This section determines the share of Te replaced by Se at which the mean nearest-neighbour distance of CdTe (zinc blende) reaches 2.72 Å, within 0.01 Å. The question is answered by calculations with PBEsol in GPAW 26.7.0. Calculations can be performed only at the following settings: 0, 25, 50, 75 and 100 %.

The starting point is 100 %, which gives 2.63 Å. Because the initial run employed an extreme setting and its result fell short of the target, the search can continue in one direction only. The setting 50 % is taken next and yields 2.69 Å. Drawing a straight line through the two most recent runs gives an estimate of about 25 %. Of the available settings, 25 % lies nearest, and the run there gives 2.71 Å. This value lies within the tolerance, and the search concludes.

For reference, the runs are tabulated below in the order of their execution.

```
share replaced (%)	mean nearest-neighbour distance (Å)
100	2.63
50	2.69
25	2.71
```